Determination of the pressure at which AlIn2Sb2As (Imm2) attains a given lattice parameter b

The lattice parameter b of AlIn2Sb2As (Imm2) is to be brought to 13.0953 Å, with a tolerance of 0.0200 Å, by varying the pressure. All values are obtained from r2SCAN calculations in GPAW 26.7.0. Calculations can be carried out at the following settings only: 0, 1.5, 3 and 4.5 GPa.

The first run, at 0 GPa, gives 13.3089 Å. The next setting is fixed by the observation that pressure usually shortens the lattice parameters. As the present value is too high, the run is made at 1.5 GPa. It gives 13.1948 Å. Drawing a straight line through the two most recent results places the target at about 2.8 GPa. The calculation is carried out at 3 GPa, the setting closest to this, giving 13.0940 Å. The result agrees with the target within the tolerance, so the search is stopped after three runs.

The table below lists the runs described above, in the order in which they were performed.

```
pressure (GPa),b (Å)
0,13.3089
1.5,13.1948
3,13.0940
```